The pressure is sought at which the density of Ag (P6_3/mmc) reaches 10.92 g/cm³, within 0.03 g/cm³. This is answered by calculations with EAM in LAMMPS 22 Jul 2025. No settings other than 0, 2.5, 5 and 7.5 GPa can be used for the runs.

The starting point is 0 GPa. There, 10.47 g/cm³ is found. The present value is too low. The side to search is set by a known relation: pressure raises the density. Accordingly 5 GPa is used. It yields 10.94 g/cm³. With this, the tolerance is met after two runs. No further runs are made.